Density of Zn3Cd2SeS4 (R3m) as a function of pressure

We want the pressure at which Zn3Cd2SeS4 (R3m) has a density of 4.738 g/cm³, give or take 0.005 g/cm³. I used PBEsol in VASP 6.6.1 to find it. The settings available to me are 0, 0.5, 1 and 1.5 GPa, and nothing in between.

Starting at 1.5 GPa, I got 4.838 g/cm³.

Right now the value is too high. Since pressure raises the density, I moved to 0.5 GPa. The value there is 4.771 g/cm³.

A linear estimate through the last two runs points to about 0.01 GPa. 0 GPa is the nearest setting available, and it gives 4.737 g/cm³.

That is close enough to the target of 4.738 g/cm³, and I stopped there.